The question is which of the 10 crystals that contain aluminium reaches a band gap of 0.97 eV within 0.10 eV. Each candidate gets its own calculation with AM05 in Quantum ESPRESSO. The structures were not relaxed with the method used here. They were relaxed with r2SCAN first.

The mean atomic mass of each candidate is listed below. These values are already known.

```
candidate,mean atomic mass (u)
Al3Ga2In3N8 (Pm),42.31
AlGa2N3 (R3),34.74
Hf2NbAlO8 (I-4),50.41
Sc2AlIn2N5 (R3m),41.66
AlSb (wurtzite),74.37
AlGa2In3Sb6 (P31m),103.45
Ba6AlGaO10 (I-42m),60.04
ZrHf2AlN (Cmc2_1),97.84
AlGaIn2Sb2As2 (Cm),89.96
Al3GaInP5 (R3m),42.04
```

Earlier results on crystals that contain aluminium give a trend. Where the mean atomic mass is higher, the band gap is mostly smaller. The choice of candidate follows it.

ZrHf2AlN goes first and gives 0.00 eV. The result lies below the target. Next is AlSb, with a lower mean atomic mass of 74.37 u. It gives 0.98 eV. This crystal meets the target of 0.97 eV. The search stops here.